Among 14 crystals that contain magnesium, one with a maximum zone-centre phonon frequency without LO shift of 506.3 cm⁻¹ (tolerance 10.0 cm⁻¹) is sought. Each candidate is calculated in turn at the PET-OMAD-S level in UPET 0.3.1.

The following table lists the candidates with their mean atomic masses, which are known beforehand.

| candidate | mean atomic mass (u) |
|---|---|
| Mg5TeSe4 (Imm2) | 56.50 |
| CaMg2BiN (P4/mmm) | 62.34 |
| MgPb2SeS2 (I4/mmm) | 96.97 |
| MgHgSe2 (R3m) | 95.71 |
| MgZnCdTe3 (P6_3mc) | 97.48 |
| MgZn3HgS5 (R3m) | 58.13 |
| MgF2 (rutile) | 20.77 |
| MgHfSb2 (R-3m) | 111.58 |
| Mg2ZnCd4Se7 (R3m) | 79.74 |
| MgGeN2 (I-42d) | 31.24 |
| Mg3Ag2P2S (P4/mmm) | 47.83 |
| MgCd5Se3S3 (P3m1) | 76.62 |
| Mg3Bi2 (P-3m1) | 98.17 |
| MgGeO2 (R-3m) | 32.23 |

Among crystals that contain magnesium, a higher mean atomic mass has mostly been found together with a lower maximum zone-centre phonon frequency without LO shift in earlier results. This trend is used to select candidates. For MgHfSb2, the first candidate, the calculated maximum zone-centre phonon frequency without LO shift is 192.0 cm⁻¹. The result falls short of the target. The next candidate has a lower mean atomic mass: Mg3Ag2P2S (47.83 u), which gives 366.4 cm⁻¹. Below target. Next is MgF2, with a lower mean atomic mass (20.77 u). Result: 500.2 cm⁻¹. The crystal therefore matches the target, and no further candidates are needed.